# Screening films that contain zinc for a target electron affinity

Our goal is a crystal with an electron affinity of 3.915 eV, within 0.060 eV, among 15 films that contain zinc. With PBEsol in VASP 6.6.1, we calculate one candidate at a time until we find one. From earlier calculations we know the band gap of each candidate, and these values are collected in the table that follows.

\begin{tabular}{lrrr}
\hline
candidate & crystal structure & film & band gap (eV) \\
\hline
ZnSe(110) & – & 12 Å, Se at the surface & 1.71 \\
MgZn3SeS3(010) & Cm & 9.7 Å & 2.52 \\
Mg4ZnO5(001) & Immm & 7.5 Å & 1.54 \\
ZnBe3O4(110) & Amm2 & 5.1 Å & 2.96 \\
Zn3Se2S(100) & Cmc2\_1 & 17.6 Å & 1.89 \\
Mg3Zn5Ge2O10(11-20) & – & 8 Å, Ge at the surface & 2.19 \\
ZnSi2SnO6(001) & C2/c & 5.1 Å & 3.97 \\
Zn2CdO3(110) & I4/mmm & 4.5 Å & 0.41 \\
MgZnBeP2(11-20) & – & 8 Å, Be at the surface & 1.19 \\
ZnO(100) & P4\_2/mnm & 5.5 Å & 1.37 \\
MgZn2CdS4(010) & Cm & 5.9 Å & 2.58 \\
ZnGeAs2(11-20) & R3m & 4.0 Å & 0.98 \\
ZnAlPS(11-20) & R3m & 9.6 Å & 1.68 \\
ZnSnSb2(11-20) & R3m & 4.4 Å & 0.47 \\
ScZnAlO4(11-20) & R3m & 8.1 Å & 2.49 \\
\hline
\end{tabular}

Since earlier results for films that contain zinc show that those with a larger band gap mostly have a smaller electron affinity, we let the band gap guide our choice.

The calculation for ZnSi2SnO6(001), our first candidate, yields 2.842 eV. Since we are below the target, the next candidate should have a smaller band gap. We choose Mg3Zn5Ge2O10(11-20), whose band gap is 2.19 eV, and get 3.554 eV. A straight line through the last two results puts the target at a band gap of about 1.29 eV. Nearest remaining: ZnO(100) (1.37 eV), which gives 4.079 eV. From the last two results, a linear estimate gives a band gap of roughly 1.63 eV. Among the candidates left, ZnAlPS(11-20) is nearest with 1.68 eV. The result is 4.178 eV. Contrary to the rule of thumb, ZnAlPS(11-20) takes us further from the target. Clearly the band gap does not decide everything, and the search goes on. Since we are above the target, the next candidate should have a larger band gap. We choose Zn3Se2S(100), whose band gap is 1.89 eV, and get 3.912 eV. This matches the target of 3.915 eV, so the search stops after five runs.